Among 16 crystals with the rock-salt structure, we seek one whose elastic constant C12 is 20.9 GPa within 5.0 GPa, calculating candidates one by one with PET-OMAD-S in UPET.

For each candidate, the volume per atom is known from earlier calculations and appears in the following table.

```
candidate,volume per atom (Å³)
InN,12.580
HfN,11.368
ZnTe,22.669
NaCl,22.075
TaB,11.921
CsCl,40.868
GeS,19.038
TlCl,31.712
HfC,12.249
BeO,5.936
CdTe,26.918
CsBr,46.421
AgF,14.546
PbSe,28.434
RbF,22.096
YSb,28.579
```

Among crystals with the rock-salt structure, a larger volume per atom mostly goes with a lower elastic constant C12, according to earlier results. The search uses this trend to pick the next candidate.

1. The search opens with CsCl, at 5.3 GPa.
2. This is too low, so a crystal with a smaller volume per atom is next: TlCl, with 31.712 Å³. It gives 9.0 GPa.
3. The value is too low, which points to a smaller volume per atom. The next candidate, YSb at 28.579 Å³, gives 19.8 GPa.

This is the crystal sought, and the search ends.